Determination of the pressure at which YFeNi4Se8 (F-43m) attains a specified lattice parameter a

This entry documents a search for the pressure at which YFeNi4Se8 (F-43m) attains a lattice parameter a of 10.306 Å (tolerance 0.010 Å), using PBE in VASP 6.6.1. Results exist for the settings 0, 1.5, 3, 4.5 and 6 GPa only. Intermediate settings were not computed.

Starting at 1.5 GPa, the value obtained is 10.442 Å. As pressure usually shortens the lattice parameters, and the value obtained so far was too high, the search continued with 3 GPa. The result was 10.373 Å. On a straight line through the last two results, the target lies at approximately 4.5 GPa. At 4.5 GPa, the closest available setting, the value is 10.306 Å. The search therefore ends, having required three runs in total.